Calculations with PBE in CP2K 2026.2 were used to determine the strain along [111] under uniaxial stress at which Zr3Sn (Fm-3m) attains a density of 7.149 g/cm³, within 0.007 g/cm³. Within this study, runs can be made at 0, +1.5, +3 and +4.5 % and at no other setting.

At +1.5 %, the initial calculation yields 7.242 g/cm³.

At this stage the result was too high. It is known that stretching a crystal usually lowers its density, so +4.5 % was chosen next, giving 7.151 g/cm³. No further settings were tried, as this value falls within the tolerance. The search thus required two runs.